Which share of S replaced by Se brings the mean nearest-neighbour distance of ZnS (wurtzite) to 2.3425 Å, within 0.0040 Å? Calculations with PBEsol, done in VASP, settle this. Calculations can be done at 0, 16.7, 50, 83.3 and 100 % and at no other setting.

Start at 16.7 %. The run gives 2.3289 Å.

The result lies below the target. A second run at 83.3 % is needed to find the direction. It gives 2.3912 Å.

The results at 16.7 % and 83.3 % bracket the target. So 50 % is next. Result: 2.3503 Å.

No setting meets the tolerance. The neighbouring settings 16.7 % and 50 % give results on either side of 2.3425 Å. Neither is close enough. The closest is 50 %, with 2.3503 Å. A straight line between the two results reaches 2.3425 Å at about 38 %.